The aim is to find the strain along [100] under uniaxial stress at which Pt2Sn2SeS7 (Cm) has a band gap of 1.07 eV, to within 0.01 eV. Calculations were performed with r2SCAN+rVV10 using VASP. All calculations start from structures previously relaxed with r2SCAN+D3(BJ). Calculations are available only at the following settings: -3, -1.5, 0, +1.5 and +3 %.

The first run, at 0 %, gives 1.21 eV. As the result exceeds the target and its dependence is not yet known, a further run is made at -3 %. It gives 1.07 eV. With this result the target of 1.07 eV is met within the tolerance, and the search ends.